Finding the thickness of a film with (001) faces at which Fe2Ni (Cmcm) reaches a given density of states near the Fermi level

The task is to find the thickness of a film with (001) faces at which Fe2Ni (Cmcm) has a density of states near the Fermi level of 1.132 states/eV per atom, within 0.005 states/eV per atom, using PBEsol in GPAW. Calculations are available only at the following settings: 3.4, 5.1, 6.8 and 8.5 Å.

A first run is made at 6.8 Å. It gives 1.064 states/eV per atom. This is too low, and one run does not show which way to go. A second run at 3.4 Å gives 1.134 states/eV per atom. The target of 1.132 states/eV per atom is thus met within the tolerance, and the search stops here.